The search covers 10 crystals that contain sulfur for a minimum direct gap of 0.256 eV, within 0.060 eV. Each candidate is run separately with PBE+D3(BJ) in GPAW. Before these calculations, the crystal structures had been relaxed with PBE. Each candidate's mean atomic mass is known beforehand and listed below.

```
candidate     structure  mean atomic mass (u)
Cd3SeS2            P3m1                 80.05
CdS         zinc blende                 72.23
ZnS                P3m1                 48.72
Mg3HgS4            P3m1                 50.22
BaS           rock salt                 84.70
AlInS3              R3c                 47.60
Ga2SeS           Pmn2_1                 62.62
Cd3HgS4            P3m1                 83.26
Zn2Hg2SeS3         Pmm2                 88.39
MgCdTeS             R3m                 74.09
```

Since a higher mean atomic mass has mostly meant a smaller minimum direct gap for crystals that contain sulfur in earlier results, the next candidate is picked by its mean atomic mass. First up is CdS, at 1.019 eV. This is too high. The next candidate should have a higher mean atomic mass. Zn2Hg2SeS3, at 88.39 u, gives 0.281 eV. With this result the search has found its crystal, after two runs.